At what biaxial strain in the (0001) plane does the density of BN (P6_3/mmc) come to 2.243 g/cm³, within 0.008 g/cm³? Calculations with GFN1-xTB in tblite will settle this. We should keep in mind that runs can only be made at the following settings: -2, -1, 0, +1 and +2 %.

A first run at -2 % yields 2.323 g/cm³. The value so far is too high. Since stretching a crystal usually lowers its density, the next setting should lie on the side this indicates, and so we take -1 %, which gives 2.282 g/cm³.

A linear estimate from the last two runs puts the target at roughly 0.0 %. The nearest setting is 0 %, which gives 2.242 g/cm³. The result is close enough to the target of 2.243 g/cm³, and no further runs are needed.